# Finding the biaxial strain in the (001) plane that gives Zn2TeS (P-4m2) a chosen density

At what biaxial strain in the (001) plane does the density of Zn2TeS (P-4m2) reach 5.027 g/cm³, to within 0.006 g/cm³? We answer this with calculations using Stillinger-Weber in LAMMPS 22 Jul 2025. Calculations can only be run at the following settings: -3, -2, -1 and 0 %.

At −2 %, the first calculation gives 5.042 g/cm³. The current value is too high, and stretching a crystal usually lowers its density. This points towards −1 %, where the result is 5.010 g/cm³. The search ends without a match. Settings −2 % and −1 % are neighbours and their results lie on either side of 5.027 g/cm³, but both miss the tolerance. Of the two, −2 % comes closest with 5.042 g/cm³. Joining the two results with a straight line gives an estimate of about −1.5 % for the target.